Search over strain along [110] under uniaxial stress for a wanted density of LiZnAs (half-Heusler)

Using GPAW with WC, the search determines the strain along [110] under uniaxial stress at which the density of LiZnAs (half-Heusler) equals 4.748 g/cm³, within a tolerance of 0.006 g/cm³. The available settings are -2, -1, 0, +1 and +2 %, and runs at any other setting are not possible.

The first run, at -2 %, gives 4.831 g/cm³.

The value obtained so far is too high. Because stretching a crystal usually lowers its density, the search moves to -1 %, which gives 4.803 g/cm³.

A straight line through the last two runs reaches the target at about +1.0 %. The nearest available setting is +1 %, which gives 4.746 g/cm³.

Since the result falls inside the tolerance, the search is complete after three runs.